Searching among crystals that contain zirconium for a wanted formation energy

There are 12 crystals that contain zirconium to choose from. The target is a formation energy of -3.737 eV/atom, with a tolerance of 0.100 eV/atom. The candidates are calculated one after another with r2SCAN+rVV10 in the unnamed code.

The next table shows one value per candidate. It is the mean nearest-neighbour distance, taken from earlier calculations.

```
candidate     structure  mean nearest-neighbour distance (Å)
ZrCuGe2          P4/nmm                                2.594
Zr2Nb2CN3          P4mm                                2.207
ZrSnS4            P-3m1                                2.569
ZrC         zinc blende                                2.199
SrCaZrSnO6        F-43m                                2.195
ZrHfSe6             P-1                                2.534
Ba2ZrTiO6          P4mm                                2.139
ZrTi5             P-62m                                2.902
ZrHfTiN3           Imm2                                2.199
ZrO2           P4_2/nmc                                2.075
ZrPtSe4            P2/m                                2.575
ZrO2             rutile                                2.099
```

Among crystals that contain zirconium, a larger mean nearest-neighbour distance mostly goes with a higher formation energy. This is known from earlier results. It helps us choose the next candidate. The search begins with ZrHfTiN3. Its formation energy is -1.978 eV/atom. This is too high. The next choice is ZrO2 (P4_2/nmc), which has a smaller mean nearest-neighbour distance of 2.075 Å. Its result is -3.788 eV/atom. This crystal meets the target. No further candidates need to be checked.